We look for the pressure at which ZrRu (CsCl type) has a volume per atom of 16.2 Å³, within 0.1 Å³. The runs use RPBE in ABINIT. The search is limited to 0, 5, 10 and 20 GPa. Runs at other settings are not possible.

Starting at 0 GPa yields 17.8 Å³. Because pressure lowers the volume per atom, a result that is too high calls for a move toward 10 GPa. That run gives 16.9 Å³. A straight line through the last two points gives about 17.8 GPa. The nearest available setting is 20 GPa. It yields 16.2 Å³. This is within the tolerance, so the search ends.